## Finding the strain along [100] under uniaxial stress that gives ScNbO4 (Cmmm) a chosen minimum direct gap

We want the minimum direct gap of ScNbO4 (Cmmm) to come to 4.47 eV, within 0.01 eV, and ask which strain along [100] under uniaxial stress achieves this. The answer comes from DSH calculations in VASP 6.6.1. Before these calculations, the structures were relaxed with a different method, PBEsol. We can carry out runs at -1.6, -0.8, 0, +0.8 and +1.6 % and at no other settings.

At 0 %, the starting point, the result is 4.43 eV. We are below the target, and one run cannot show the way. A second run, at -1.6 %, gives 4.50 eV. By a straight-line estimate from the two latest runs, we need about -0.91 %. The closest setting is -0.8 %, which gives 4.47 eV. The search is finished, since this value is close enough to 4.47 eV. It took three runs.